## ZnGa2SiO6 (P-6m2): pressure needed for a given density

Looking for the pressure that gives ZnGa2SiO6 (P-6m2) a density of 5.458 g/cm³ (within 0.020 g/cm³). Using r2SCAN+D3(BJ) in VASP. We can compute at 0, 2, 4 and 8 GPa and at no other settings.

Initial setting 0 GPa. Got 5.286 g/cm³.

Value too low at this point. Pressure raises the density, so we try 2 GPa next. The run gives 5.380 g/cm³.

A line through the last two points hits the target near 3.7 GPa. Closest option is 4 GPa. Got 5.460 g/cm³.

Close enough to 5.458 g/cm³. Search done after three runs.